# Finding the thickness of a hydrogen-capped film with (10-10) faces that gives SiGe3 (P6_3mc) a set ionisation energy

The ionisation energy of SiGe3 (P6_3mc) depends on the thickness of a hydrogen-capped film with (10-10) faces. We look for the setting that gives 4.43 eV, within 0.03 eV. Each run uses PBEsol in GPAW 26.7.0. Only a fixed set of settings is available: 3.4, 6.9, 10.3 and 13.7 Å.

The search starts at 13.7 Å, with a result of 4.34 eV. With the first run placed at the extreme end of the range and its result too low, the search could only move in one direction. 6.9 Å was therefore tried next, giving 4.55 eV. Between 6.9 Å and 13.7 Å the value crosses the target. At 10.3 Å, inside this range, we find 4.41 eV. We are within the tolerance now, and the search stops after three runs.

Read the table from top to bottom to follow the runs as they happened.

| thickness (Å) | ionisation energy (eV) |
|---|---|
| 13.7 | 4.34 |
| 6.9 | 4.55 |
| 10.3 | 4.41 |